Finding a crystal with a chosen bulk modulus among crystals of space group Pmma

Which of 15 crystals of space group Pmma has a bulk modulus of 159.79 GPa, within 7.00 GPa? We calculate the bulk modulus for one candidate at a time. Each run uses SevenNet-l3i5 in SevenNet. For each candidate, the formation energy is already known from previous calculations. The table collects them.

| candidate | formation energy (eV/atom) |
|---|---|
| TiSiO4 | -2.89 |
| HfPdSi2 | -0.52 |
| TaNbN2 | -1.09 |
| CaScAl4 | -0.39 |
| GeSn | 0.03 |
| TaNbP2 | -0.62 |
| CrFeTe2 | 0.02 |
| Sr2SiGeO6 | -2.44 |
| YScAl4 | -0.53 |
| SiSn | 0.13 |
| NiCuSn2 | -0.13 |
| HfCoSi2 | -0.46 |
| Fe2CoNi | -0.09 |
| ZnCdSnO4 | -1.42 |
| Ni2CuGe2 | -0.24 |

Earlier data on crystals of space group Pmma help here. In these, the bulk modulus is mostly lower where the formation energy is higher. This tells us which candidate to try.

The first candidate is HfCoSi2. Its bulk modulus comes out as 149.11 GPa. Too low. We move to a lower formation energy and choose TaNbP2 (-0.62 eV/atom). The result is 160.37 GPa. The result is close enough to the target. This crystal is the answer.